Here the goal is a volume per atom of 19.5 Å³, to within 0.6 Å³, and the candidates are 12 crystals that contain aluminium. Using PBEsol in VASP 6.6.1, we calculate them one at a time.

Here is the known mean atomic mass for each candidate:

| candidate | structure | mean atomic mass (u) |
|---|---|---|
| AlTlPN | R3m | 69.09 |
| AlGa3Sb2N2 | Cmm2 | 63.46 |
| AlCo2AgO4 | C2/m | 39.59 |
| TiAl8Ni3 | C222 | 36.65 |
| AlCo2Ge2 | P-3m1 | 58.02 |
| AlInSbAs | P-4m2 | 84.62 |
| AlIn3As2P2 | Amm2 | 72.90 |
| Ti4Al3Si | Cmmm | 37.56 |
| AlB3N4 | Pm | 14.43 |
| Li8AlGa3Rh4 | P-43m | 43.96 |
| CeAl4 | I4/mmm | 49.61 |
| Eu2Al3Ga | R-3m | 75.76 |

For crystals that contain aluminium, earlier results show that mean atomic mass and volume per atom tend to rise together: a higher mean atomic mass mostly means a larger volume per atom. We use this to pick the next candidate.

TiAl8Ni3 goes first, and its volume per atom comes out at 14.9 Å³. The value lies below the target. A crystal with a higher mean atomic mass should help, so CeAl4 (49.61 u) is next, giving 19.8 Å³. This crystal fits the target of 19.5 Å³, and the search ends here.